Finding the pressure that gives ZrHfSe2O2 (Pmm2) the wanted lattice parameter a

The task here is to find the pressure at which ZrHfSe2O2 (Pmm2) has a lattice parameter a of 3.96 Å, allowing 0.01 Å either way. The calculations use MACE-MPA-0 in MACE. I can only run the calculation at the following settings: 0, 2, 4, 6 and 8 GPa.

I start with a run at 4 GPa and obtain 3.93 Å. My result is too low at this point. Since pressure usually shortens the lattice parameters, the next setting should be 2 GPa. It gives 3.96 Å. This result lies within the tolerance of the target value, so no further run is needed.